## Adjusting biaxial strain in the (11-20) plane to reach a given band gap in SiC (wurtzite)

This search finds the biaxial strain in the (11-20) plane for which SiC (wurtzite) reaches a band gap of 1.985 eV, with a tolerance of 0.007 eV. Runs use PBEsol in Elk. Geometries come from an earlier relaxation with r2SCAN. Runs are possible only at 0, +0.8, +1.6 and +2.4 %.

At 0 %, the result is 2.125 eV. The first run already used a setting at the end of the range, and its value came out too high. That leaves only the settings on one side of it, so the next run uses +0.8 %. It gives 2.072 eV. The last two runs, joined by a straight line, meet the target at roughly +2.11 %. The next run is at +2.4 %: 1.983 eV. This is close enough to 1.985 eV. The search is complete.